To find the pressure at which MgCdSn2O6 (R3) has a minimum direct gap of 3.416 eV, within 0.020 eV, a series of HSE06@PBE calculations was run in GPAW 26.7.0. Before these calculations, all structures were relaxed with PBE. Runs can be performed at 0, 3, 6 and 9 GPa, and at no settings in between.

A first calculation at 0 GPa returns 3.201 eV. The opening run sat at one end of the available settings, and the value it produced was too low. The remaining candidates all lie on one side, so 6 GPa comes next. Its result is 3.428 eV. This meets the target of 3.416 eV within the tolerance, so the search stops after two runs.